## Crystals of space group R-3m with a chosen band gap

We search 12 crystals of space group R-3m for a band gap of 10.03 eV, within 0.30 eV. The calculations use PBE0@PBE in GPAW 26.7.0. One candidate is done at a time. The geometries come from an earlier relaxation with PBEsol. The mean atomic mass of each candidate is already known:

```
candidate  mean atomic mass (u)
Ca3P2O8                   23.86
B                         10.81
K2Sn2O3                   51.94
RbNaF2                    36.61
MgSnN2                    42.76
K4SeS                     44.57
KNaI2O8                   36.99
Hf3Sn3N8                  71.69
KYF4                      34.00
K4ZnAs2                   53.09
PtPbF6                    64.53
AgBiSe2                  118.70
```

Earlier results for crystals of space group R-3m show a trend. Those with a higher mean atomic mass mostly have a smaller band gap. This guides the choice.

1. AgBiSe2 is calculated first. It gives 1.19 eV.
2. The last result is too low. So a crystal with a lower mean atomic mass is next: KYF4, with 34.00 u. It gives 10.24 eV.

That is close enough to 10.03 eV. This crystal is the answer.